Using PBEsol in Quantum ESPRESSO 7.5, we calculate the mean nearest-neighbour distance of 13 crystals of four elements one by one until one reaches 2.74 Å within 0.03 Å. The candidates and their known mean atomic masses are listed below.

\begin{tabular}{lr}
\hline
candidate & mean atomic mass (u) \\
\hline
Ta4V2C3N3 (P-62m) & 75 \\
MnFe4Pd2Pt (Pmmm) & 86 \\
BaMgSn2O6 (P4/mmm) & 50 \\
Cs2NaSbCl6 (Fm-3m) & 62 \\
Sr2LiAuO4 (P4/mmm) & 55 \\
LiZnPtSn (F-43m) & 97 \\
TiTaAlMo (P4mm) & 88 \\
Sc2GaInN4 (P4/mmm) & 41 \\
Sc4AlInN6 (Cm) & 34 \\
LaYAl2O6 (R32) & 38 \\
AlGaOs4O8 (F-43m) & 70 \\
Mg2Cd2TeSe3 (P3m1) & 80 \\
Al2GaP2N (Imm2) & 33 \\
\hline
\end{tabular}

The choice is guided by earlier results for crystals of four elements: there, a higher mean atomic mass mostly means a larger mean nearest-neighbour distance. The first calculation, for Sc2GaInN4, gives 2.23 Å. Since the value is too low, we pick Ta4V2C3N3, whose mean atomic mass is higher at 75 u. The result is 2.16 Å. With Ta4V2C3N3, the value moved away from the target despite the guide, so mean atomic mass does not account for everything. Further candidates follow. Since the value is too low, we pick LiZnPtSn, whose mean atomic mass is higher at 97 u. The result is 2.73 Å. This crystal is therefore the one looked for. Search complete after three runs.